We have 12 crystals of space group I4/mmm and want one whose density is 6.18 g/cm³, give or take 0.20 g/cm³. The density is calculated with PET-OMat-S in UPET, one candidate at a time. Here is the mean atomic mass of each candidate, which we already know:

```
candidate	mean atomic mass (u)
ZrTi4N5	35.3
Ni	58.7
SrCaGa2H2F8	30.1
Fe2Pd3	86.2
CrCo2	56.6
TiMo8	90.6
InAu3	176.4
Ti2NbCN2	38.1
Al5Cd2	51.4
HfAl3	64.9
Na2La2Ti3O10	36.9
TlCu2Se2	97.9
```

Earlier results for crystals of space group I4/mmm show that those with a higher mean atomic mass mostly have a higher density. We use this to guide the choice. We began with TlCu2Se2, whose density comes out at 7.55 g/cm³. The result is above the target, so the next pick has a lower mean atomic mass. That is Fe2Pd3, with 86.2 u, and it gives 9.90 g/cm³. Contrary to the rule of thumb, Fe2Pd3 took us further from the target. Clearly the mean atomic mass doesn't decide everything, and the search goes on. To bring the value down to the target, we chose a crystal with a lower mean atomic mass, namely Ti2NbCN2 at 38.1 u. The result is 6.14 g/cm³. With that, we have found the crystal we wanted, and no further candidates need checking.